### Finding the thickness of a film with (10-10) faces that gives MoC (NiAs type) a target density of states near the Fermi level

The task is to find the thickness of a film with (10-10) faces that gives MoC (NiAs type) a density of states near the Fermi level of 0.391 states/eV per atom, to within 0.007 states/eV per atom. The runs use PBE in GPAW. Calculations are available only at the following settings: 5, 7.6, 10.1 and 12.6 Å.

The search begins at 10.1 Å, with a result of 0.412 states/eV per atom. The value is above the target, but the direction is not yet known, so we try 12.6 Å. This gives 0.394 states/eV per atom. The search is complete, since the result now meets the target of 0.391 states/eV per atom within the tolerance. It used two runs.